My aim in this section is to find the biaxial strain in the (001) plane at which Ta2Si (I4/mcm) attains a density of 13.52 g/cm³, to within 0.01 g/cm³. The calculations were done with PET-OMAD-S, using UPET. The available data are limited to the settings 0, +0.5, +1 and +1.5 %.

The run at +0.5 %, with which I began, gives 13.59 g/cm³.

The search has so far produced a value that is too high. As stretching a crystal usually lowers its density, the setting to try next is +1.5 %. Its result is 13.45 g/cm³.

Drawing a straight line through the two most recent points, I expect the target at about +1.00 %. The nearest setting I can use is +1 %, giving 13.52 g/cm³.

This lies within the tolerance of the target, so I end the search here, after three runs.